### Candidate crystals of space group P4/nmm that contain sulfur for a prescribed band gap

The search covers 8 crystals of space group P4/nmm that contain sulfur. The target is a band gap of 3.1 eV with a tolerance of 0.1 eV, and each candidate is calculated singly with WC in FLEUR MaX-R8.1. All calculations start from structures that had been relaxed with PBEsol. The mean atomic mass is already known for every candidate. The table below lists it.

| candidate | mean atomic mass (u) |
|---|---|
| LaFePS | 64.45 |
| CsNaS | 62.65 |
| LaCuPS | 66.37 |
| NaCuS | 39.53 |
| NaLiS | 20.66 |
| KLiS | 26.03 |
| SrAgSF | 61.64 |
| CsKS | 68.02 |

Earlier results for crystals of space group P4/nmm that contain sulfur show that the mean atomic mass and the band gap mostly move in opposite directions. This trend guides the choice of candidates. CsKS is calculated first. The result is 2.4 eV. The value falls short of the target, so the search moves to a lower mean atomic mass. The next candidate, SrAgSF, has 61.64 u. It yields 1.2 eV. Contrary to the expected trend, SrAgSF takes the value further from the target. This shows that the mean atomic mass is not the only factor. The search continues. Since the result is too low, a candidate with a lower mean atomic mass is chosen. NaCuS has a mean atomic mass of 39.53 u and gives 0.3 eV. The result for NaCuS moved away from the target, against the rule of thumb. The mean atomic mass is therefore not all that counts. The search goes on. Since the result is too low, a candidate with a lower mean atomic mass is chosen. NaLiS has a mean atomic mass of 20.66 u and gives 3.1 eV. With this result the sought crystal is found. The search is complete.